# Screening crystals that contain gallium for a given minimum direct gap

Here we search 16 crystals that contain gallium for a minimum direct gap of 3.23 eV, allowing 0.10 eV. The calculations use PBEsol in Quantum ESPRESSO and treat one candidate at a time. For reference, we list the mean nearest-neighbour distance of each candidate. These values come from earlier calculations.

| candidate | structure | mean nearest-neighbour distance (Å) |
|---|---|---|
| Sc4GaN5 | I4/m | 2.201 |
| Al2GaSbP2 | P3m1 | 2.405 |
| GaAgO2 | R3m | 1.936 |
| Y2AlGaO6 | P-6m2 | 1.960 |
| Sc2GaN3 | Immm | 2.167 |
| SrGaSiH | P3m1 | 2.098 |
| VGaO4 | Cmcm | 1.750 |
| AlGaO3 | Pmn2_1 | 1.743 |
| Al2Ga3As2P3 | Imm2 | 2.385 |
| Al3Ga2N5 | R3m | 1.903 |
| GaPO4 | I-4 | 1.592 |
| Ga3InP4 | P3m1 | 2.377 |
| GaB2N3 | Imm2 | 1.621 |
| LiGaSe2 | I-42d | 2.440 |
| Al3GaAs2P2 | R3m | 2.389 |
| AlGa6As4P3 | R3m | 2.395 |

The choice is guided by what earlier results show for crystals that contain gallium. Within this group, a larger mean nearest-neighbour distance mostly comes with a smaller minimum direct gap. Our starting candidate is SrGaSiH. Its minimum direct gap turns out to be 1.14 eV. Since the value is too low, the next candidate should have a smaller mean nearest-neighbour distance. We take GaPO4, with 1.592 Å, which gives 5.08 eV. The last two results give a linear estimate. The target should lie at a mean nearest-neighbour distance of about 1.830 Å. Among those left, Al3Ga2N5 is closest at 1.903 Å. It yields 2.80 eV. The result is below the target. We therefore choose a candidate with a smaller mean nearest-neighbour distance, namely VGaO4 at 1.750 Å, and obtain 3.22 eV. With this, the target of 3.23 eV is met, and the search among the crystals ends.